Among 11 crystals of space group P-62m, we seek one whose Young's modulus is 50.04 GPa, within 10.00 GPa. Calculations with PET-OMAD-S in UPET 0.3.1 check the candidates one at a time.

For each candidate, the mean nearest-neighbour distance comes from earlier calculations. They are listed here.

```
candidate,mean nearest-neighbour distance (Å)
Na2Nb3TeS6,2.52
NbVN2,2.13
NaMg5,3.19
PdPtSi,2.44
PdMoGe,2.49
Re3P2S3,2.36
Hf3Ga2Cu4,2.51
NbAlWN3,1.96
Zn3Cu2Au7,2.72
ZrHf2Ta3N6,2.20
Re3Sb2S3,2.47
```

The choice follows a trend seen in earlier results for crystals of space group P-62m. In these crystals, the Young's modulus mostly falls as the mean nearest-neighbour distance rises. A larger mean nearest-neighbour distance usually means a lower Young's modulus.

We start with Hf3Ga2Cu4. The result is 165.36 GPa.

That is too high. So the next crystal should have a larger mean nearest-neighbour distance. We pick Zn3Cu2Au7, with 2.72 Å. It gives 72.61 GPa.

Too high. NaMg5 has a larger mean nearest-neighbour distance, namely 3.19 Å, so it comes next. It gives 40.72 GPa.

The result is within the tolerance of the target value. This crystal is the answer.